Matching a required minimum direct gap within sheets that contain selenium

Among 11 sheets that contain selenium, a minimum direct gap of 0.45 eV, within 0.06 eV, is sought. Each candidate is calculated in turn with PBE+D3(BJ) in VASP 6.6.1. Earlier calculations provide the mean nearest-neighbour distance listed below for each candidate.

| candidate | form | mean nearest-neighbour distance (Å) |
|---|---|---|
| SnSe2 | 4 layers | 2.73 |
| Sb2As2Te3Se3 | 2 layers | 2.66 |
| Al2TeSe | parallel, Se over Al | 2.55 |
| Sc2Sb2Te5Se | single layer | 2.88 |
| ZrSeS | 5 layers | 2.60 |
| GaSe | turned 180°, Se over Ga | 2.46 |
| Ga2SeS | parallel, S over Se | 2.41 |
| Sb2TeSe2 | turned 180°, Se over Se | 2.91 |
| BiSbTeSe2 | parallel, Se over Sb | 2.90 |
| GaInTeSe | 4 layers | 2.64 |
| In2Sb2Te3Se3 | 2 layers | 2.83 |

Earlier results for sheets that contain selenium show that a larger mean nearest-neighbour distance mostly goes with a smaller minimum direct gap. This guides the choice of candidates. The search starts with Al2TeSe, which gives 1.77 eV. Too high. Next is a crystal with a larger mean nearest-neighbour distance: Sb2TeSe2, at 2.91 Å. It gives 0.42 eV. That is close enough to the target, and this crystal is the one looked for.